Target: a volume per atom of 14.39 Å³ for Al2Cu (I4/mcm), within 0.01 Å³. Setting varied: strain along [100] under uniaxial stress. Each run is calculated with PET-OMAD-S in UPET 0.3.1. Runs are available only at the following settings: -2.25, -1.5, -0.75 and 0 %.

At 0 %, the first run yields 14.46 Å³. The result is too high, and because stretching a crystal usually gives it more volume, the search moves to -1.5 %. This run gives 14.39 Å³. The result matches the target 14.39 Å³ within the tolerance, so no further runs are needed.